**A search over share of Ca replaced by Cd for a chosen static permittivity of CaCN2 (R-3m)**

This search concerned the share of Ca replaced by Cd needed for CaCN2 (R-3m) to reach a static permittivity of 10.63, within 0.20. The static permittivity was calculated with PBEsol, using VASP. Runs were possible at 0, 33.3, 66.7 and 100 % and at no intermediate or further settings.

The search began at 100 %, which gave 11.76. At the outermost setting the value was too high. This left the settings on one side only, and of these 33.3 % was taken next. It gave 9.49. A linear estimate from the last two runs put the target at about 67 %, so the next run was made at the nearest available setting, 66.7 %. It gave 10.71. This was within the tolerance, and the search ended there.